# On the share of Hf replaced by Ge required for a specified mean nearest-neighbour distance in Hf3N4 (I-43d)

At which share of Hf replaced by Ge does the mean nearest-neighbour distance of Hf3N4 (I-43d) come to 1.876 Å, within a tolerance of 0.003 Å? Calculations with PBEsol, carried out in SIESTA 5.4.2, are used to answer this. Runs were possible at 0, 33.3, 66.7, 83.3 and 100 % only, and the discussion below is confined to these settings.

The first calculation, at 33.3 %, gives 1.936 Å. The value lies above the target. To establish the direction of the dependence, the calculation is repeated at 0 %, where the result is 2.207 Å. The last step moved the value in the wrong direction. The next calculation is therefore made on the other side, at 66.7 %, and gives 1.902 Å. The value moved towards the target but did not reach it. A calculation further along, at 100 %, gives 1.867 Å. The results at 66.7 % and 100 % lie on either side of the target. Accordingly, 83.3 % is calculated next, giving 1.875 Å. As this value is within the tolerance of the target, the search is concluded, having required five runs in total.